Among 13 crystals that contain aluminium, we look for a crystal whose Young's modulus equals 45 GPa within 8 GPa. Each candidate is calculated in turn with PET-OMat-S in UPET. We collect the formation energy of the candidates, taken from earlier calculations, in the following table.

| candidate | structure | formation energy (eV/atom) |
|---|---|---|
| AlIn2AsN4 | Pm | -0.0969 |
| AlGaIn2Sb4 | Fmm2 | -0.1189 |
| ScAl5N6 | R3 | -1.4665 |
| TaAlCoPt | P4mm | -0.6307 |
| AlIn5As3P3 | Cm | -0.2630 |
| AlGaBi2 | P3m1 | 0.0806 |
| Al2NiAg | R3m | -0.0823 |
| Al2GaCu2 | P3m1 | -0.1309 |
| Al2GaIn3Sb3As3 | P31m | -0.1485 |
| Al4RhIr3 | Im-3m | -0.9887 |
| NbAl6W | Cmmm | -0.2785 |
| Ti2Al2Cu3Ag | Pm | -0.1468 |
| Al6Ni3PtRu2 | P4/mmm | -0.7215 |

The choice follows a trend from earlier results for crystals that contain aluminium: those with a higher formation energy mostly show a lower Young's modulus. A first calculation for Al2GaCu2 gives 79 GPa. The value exceeds the target, and we choose AlGaBi2, whose formation energy is higher at 0.0806 eV/atom. It gives 50 GPa. This crystal therefore matches the target of 45 GPa, and the search stops after two runs.